The target is a minimum direct gap of 4.2 eV, within 0.1 eV. The candidates are 9 crystals that contain niobium. Each is calculated in turn with GLLB-SC in GPAW. The structures used here come from a relaxation with PBE.

We already know the mean atomic mass of every candidate. The table lists these values.

| candidate | mean atomic mass (u) |
|---|---|
| TaNbO5 (Pmm2) | 50.55 |
| TaNb2AsO10 (Pm) | 42.98 |
| Li2NbSbO6 (R-3) | 32.45 |
| LiNbO3 (R3c) | 29.57 |
| NbTl3Se4 (I-43m) | 127.74 |
| TaNbO5 (Pm) | 50.55 |
| K6TaNbSe16 (C2) | 73.83 |
| Li16Nb2N8O (R-3) | 15.74 |
| Nb2O5 (Cmmm) | 37.97 |

Among crystals that contain niobium, a higher mean atomic mass mostly goes with a smaller minimum direct gap. Earlier results show this. We use it to pick the next candidate. First candidate: TaNb2AsO10, with a minimum direct gap of 3.8 eV. This is too low. So a crystal with a lower mean atomic mass comes next. That is Li2NbSbO6, with a mean atomic mass of 32.45 u. It gives 5.4 eV. The linear estimate from the last two results is a mean atomic mass of about 40.35 u. The closest remaining candidate is Nb2O5, with 37.97 u. Its result is 4.2 eV. The result meets 4.2 eV. So this crystal is the answer.